At which strain along [0001] under uniaxial stress does the mean nearest-neighbour distance of TiWCN (P3m1) reach 2.141 Å, within 0.001 Å? Calculations with LDA in SIESTA should answer this. The choice is limited to -3, -2, -1 and 0 %. Settings in between can't be run.

Run one is at 0 % and yields 2.146 Å. The value so far is too high. Since stretching a crystal usually moves its atoms apart, the next setting to try is -2 %. It gives 2.135 Å. A linear estimate from the last two points puts the target near -0.9 %. We run the closest available setting, -1 %, and get 2.141 Å. This meets the target, and we stop.